We seek the thickness of a film with (100) faces at which the density of states near the Fermi level of NbAl3 (I4/mmm) reaches 0.9 states/eV per atom within 0.1 states/eV per atom, using calculations with r2SCAN in GPAW. Calculations are available only at 3.8, 5.7, 7.6 and 9.6 Å.

At 5.7 Å, the first run yields 0.6 states/eV per atom. This falls short of the target, and a single point does not show which way to move. A run at 7.6 Å gives 0.5 states/eV per atom. Since the last step went the wrong way, 3.8 Å, on the other side, comes next and gives 0.9 states/eV per atom. This is within tolerance of the target, and the search ends.